The task is to find, among 10 crystals of space group P2_1/c, a crystal whose band gap is 3.286 eV to within 0.100 eV. Each candidate is calculated in turn with PBE, using CP2K 2026.2. Before these calculations, all structures were relaxed with a different method, PBEsol.

For each candidate we already know the mean atomic mass, as listed below.

```
candidate	mean atomic mass (u)
BaGa2As2	85.3
YScAl2O6	28.4
HfTiO4	48.4
CuP2	41.8
CsBSe3	76.1
HfSe2	112.1
LiScTe4	93.7
HgPtO2	106.9
HfVS4	59.6
BaPS3	52.9
```

Among crystals of space group P2_1/c, earlier results show that the band gap is mostly smaller when the mean atomic mass is higher, which gives us a sensible order in which to test the candidates. As a first candidate we take HfTiO4, which gives 2.196 eV. Too low. A crystal with a lower mean atomic mass should bring us closer, so we try YScAl2O6 with 28.4 u, which gives 3.310 eV. That makes this crystal the one sought, and no further candidates need to be checked.